Finding the pressure that gives H4C9N2O (C2/m) a chosen density

At what pressure does H4C9N2O (C2/m) reach a density of 1.85 g/cm³, to within 0.02 g/cm³? Calculations with r2SCAN+D3(BJ) in the unnamed plane-wave code answer this. We can run calculations at 0, 2, 4 and 6 GPa and at no other settings.

The first run, at 0 GPa, gives 1.69 g/cm³.

The value so far is too low. Since pressure raises the density, the next run moves to 2 GPa, which gives 1.85 g/cm³.

The result lies within the tolerance, which ends the search after two runs.